# Finding the biaxial strain in its plane at which In2SeS (single layer) reaches a target minimum direct gap

Which biaxial strain in its plane gives In2SeS (single layer) a minimum direct gap of 1.51 eV? We accept results within 0.04 eV. The calculations use Quantum ESPRESSO with RPBE. The structures used here come from an earlier relaxation with PBEsol. We can only run the calculation at -1.5, 0, +1.5 and +3 %. No other settings are available.

Our first calculation is at 0 %. It yields 1.98 eV. This is too high. One run does not show which way to go, so we try -1.5 %. It gives 2.25 eV.

Fit a straight line to the last two points. It predicts the target at about +2.6 %. So we try +3 %, which gives 1.48 eV. It is within the tolerance. So three runs were enough to reach the target.